Finding the share of Bi replaced by As that gives AlGaBiSb (R3m) a chosen mean nearest-neighbour distance

This section describes a search for the share of Bi replaced by As that brings the mean nearest-neighbour distance of AlGaBiSb (R3m) to 2.581 Å, within a tolerance of 0.009 Å. All runs used PBE in GPAW. The setting can take only the values 0, 33.3, 66.7 and 100 %, and no other values were available for the calculations.

A first run at 33.3 % gives 2.624 Å.

The result is too high, but with only one point the direction of change is unknown. A second run at 0 % gives 2.718 Å.

Since the last step went the wrong way, the next setting is 66.7 %, on the opposite side, giving 2.582 Å.

This is within the tolerance, so the search is complete.